Choosing the biaxial strain in the (001) plane that gives Mg3ZnO4 (Cmmm) a wanted mean nearest-neighbour distance

At which biaxial strain in the (001) plane does the mean nearest-neighbour distance of Mg3ZnO4 (Cmmm) come to 2.119 Å, within 0.002 Å? This is answered with calculations in the unnamed code, using PBEsol. The available settings are limited to -1.2, 0, +1.2 and +2.4 %.

A first calculation at 0 % yields 2.103 Å. At this point the value is too low. The relevant fact is that stretching a crystal usually moves its atoms apart. This points to +2.4 % as the next setting. The run gives 2.123 Å. The target lies between the results at 0 % and +2.4 %. The next run is therefore at +1.2 %, which lies between them. It gives 2.114 Å. No available setting meets the target. The results for +1.2 % and +2.4 % lie on either side of 2.119 Å. Both miss the tolerance. The closest is +2.4 %, which gives 2.123 Å. Straight-line interpolation puts the target at about +1.9 %.

The following table collects every run described so far. The rows follow the order of the calculations.

```
strain (%)	mean nearest-neighbour distance (Å)
0	2.103
2.4	2.123
1.2	2.114
```